Using VASP 6.6.1 with PBEsol, the extinction coefficient at 589 nm was computed candidate by candidate to find which of 13 crystals that contain silver comes to 3.1 within 0.1. Each candidate's band gap has been obtained in earlier calculations. The values are summarised in the following table.

| candidate | band gap (eV) |
|---|---|
| InAgSe2 (I-42d) | 0.0 |
| CaAg2SiS4 (I222) | 0.4 |
| ZnCuAgSiSe4 (I-4) | 0.3 |
| Ag4TeSeS4 (Cm) | 0.0 |
| Ag4TeSe2S3 (C2/m) | 0.0 |
| GaCd2AgO4 (Aem2) | 0.0 |
| CuAg (P4/mmm) | 0.0 |
| TaAg3 (P4/mmm) | 0.0 |
| AgRu (P4/mmm) | 0.0 |
| MgAg2SnSe4 (I-4) | 0.2 |
| ScInAg2S4 (P2/m) | 0.8 |
| NaAl2Ag3B2S8 (C2) | 2.1 |
| CuAgHgSiSe4 (I-4) | 0.0 |

Since, for crystals that contain silver, a larger band gap has mostly been found together with a lower extinction coefficient at 589 nm, this trend served as a guide for the choice. Calculation starts with ScInAg2S4, which gives 0.4. Below target. Next is Ag4TeSeS4, chosen for its smaller band gap (0.0 eV), with the result 3.0. This matches 3.1 within the tolerance, and the search ends with this crystal.